We calculate the maximum atomic spin moment of Fe2CoNi (Heusler) with PBEsol in VASP at several values of the pressure until it equals 2.67 μB within 0.01 μB. The search is restricted to the settings 0, 3, 6 and 12 GPa.

At 3 GPa: 2.65 μB. Too low, so a probe at 12 GPa follows and gives 2.58 μB. The last two runs, joined by a straight line, point to about 0.4 GPa. At 0 GPa, the closest available, the result is 2.67 μB. The result is close enough to 2.67 μB, so the search is complete after three runs.